**LaSnO (P4/nmm): finding the share of Sn replaced by Pb that gives the wanted volume per atom**

I wanted the share of Sn replaced by Pb at which LaSnO (P4/nmm) has a volume per atom of 24.021 Å³, to within 0.040 Å³. To find it, I ran rev-vdW-DF2 in VASP 6.6.1. Runs are possible at 0, 25, 50, 75 and 100 % and at no other settings.

First run: 75 %, result 23.798 Å³. Since the result is too low and I could not yet tell which way to move, I tried 100 %: 23.995 Å³. This meets the target of 24.021 Å³ within the tolerance, and I stopped after two runs.